In this section, 16 crystals of space group P4/mmm that contain selenium were searched for one with a density of 6.8 g/cm³ to within 0.1 g/cm³. The runs were made one after another with PBE in the unnamed plane-wave code.

Already known for all candidates was the mean atomic mass, as shown in the following table.

| candidate | mean atomic mass (u) |
|---|---|
| Sn2TeSe | 111.00 |
| CaZr2SnSe6 | 81.51 |
| BaSnSeO2 | 73.40 |
| In2TeSe | 109.05 |
| GaAgTeSe | 96.04 |
| MgZnSe2 | 61.91 |
| Ti2GaCuSe6 | 70.28 |
| LiInSe2 | 69.93 |
| Mg2SeS | 39.91 |
| NaGaTeSe | 74.82 |
| Lu2SeS | 115.24 |
| GaHgTeSe | 119.22 |
| GaInSe2 | 85.62 |
| LiSbSe2 | 71.66 |
| NaSc2AgTe2Se2 | 79.24 |
| La2TiAlSe6 | 82.65 |

Previous results had indicated that, among crystals of space group P4/mmm that contain selenium, a higher mean atomic mass usually meant a higher density, and candidates were chosen with this in view. The first candidate was GaInSe2, whose density came out at 6.0 g/cm³. Too low a value led to GaAgTeSe, whose mean atomic mass of 96.04 u was higher. The calculation gave 6.8 g/cm³. This result met the target of 6.8 g/cm³ within the tolerance, so the crystal sought had been identified after two runs.